### Which of the crystals that contain calcium has the target elastic constant C13?

Which of 10 crystals that contain calcium has an elastic constant C13 of 62.50 GPa, within 2.00 GPa? We calculate the elastic constant C13 one candidate at a time with PBE in the unnamed plane-wave code.

Earlier calculations give the formation energy of each candidate, listed below.

```
candidate     structure  formation energy (eV/atom)
CaMgNb2P4        P4/mmm                       −0.62
CaSiGe              R3m                       −0.42
CaTiTeO2           P3m1                       −2.26
CaTiSeO2           P3m1                       −2.43
CaTiSO2            P3m1                       −2.51
Ca3BAsO3       P6_3/mmc                       −2.39
CaCdPF           P4/nmm                       −1.74
CaHfAl2O6        P4/mmm                       −2.87
BaSrCa2N2Cl2        R3m                       −1.45
SrCaSn2O6        P4/mmm                       −2.10
```

Among crystals that contain calcium, a higher formation energy has mostly gone with a lower elastic constant C13 in earlier results. We use that to guide the choice.

The first candidate is CaSiGe, and its elastic constant C13 comes out as 23.35 GPa.

That is too low, so a crystal with a lower formation energy is next: BaSrCa2N2Cl2, whose formation energy is −1.45 eV/atom. It gives 25.47 GPa.

Too low a value calls for a lower formation energy. The candidate CaTiSeO2, with −2.43 eV/atom, is calculated next and gives 69.20 GPa.

A straight line through the last two results puts the target at a formation energy of about −2.28 eV/atom. Of the candidates left, CaTiTeO2 comes nearest (−2.26 eV/atom), and it gives 61.28 GPa.

That matches the target of 62.50 GPa, and the search ends after four runs.